Using MACE-MPA-0 in MACE, we calculate the maximum zone-centre phonon frequency without LO shift of 17 crystals of space group P3m1 one by one until we find a maximum zone-centre phonon frequency without LO shift of 336.6 cm⁻¹ within 30.0 cm⁻¹.

The table lists the mean atomic mass of the candidates, which is known in advance.

```
candidate,mean atomic mass (u)
Nb4MoCN4,54
HfTiSnN3,65
Ti5NbC3N3,34
YSc3Al2O9,28
CaGaSnH,57
TlAgSe2,118
Mg4SiSnO8,27
Si11Ge,32
Ta3Re7,185
CoNiPd2,83
Hf3Mo3CN5,75
Ge11C,68
Al6AsP2N3,28
Ni2Ir5Si2Ge2,116
Mg4TeS3,40
Cd5HgTe6,127
Sr3SiSe,74
```

In earlier work on crystals of space group P3m1, crystals with a higher mean atomic mass mostly had a lower maximum zone-centre phonon frequency without LO shift. We rely on this trend, within crystals of space group P3m1, to pick the next candidate.

Starting with Si11Ge, we find a maximum zone-centre phonon frequency without LO shift of 414.7 cm⁻¹. The value exceeds the target. Next is Mg4TeS3, with a higher mean atomic mass, namely 40 u. The calculation gives 363.4 cm⁻¹. So this is the crystal we were looking for.